We search for the biaxial strain in the (100) plane that brings the mean nearest-neighbour distance of WMo3Se6S2 (Cm) to 2.445 Å ± 0.001 Å, using r2SCAN+D3(BJ) in the unnamed code. The accessible settings are limited to -4.5, -3, -1.5 and 0 %.

We start at 0 % and obtain 2.464 Å.

The search moves to -3 %, because the value is too high and stretching a crystal usually moves its atoms apart. The result there is 2.445 Å.

With 2.445 Å at -3 %, the target of 2.445 Å is reached in two runs.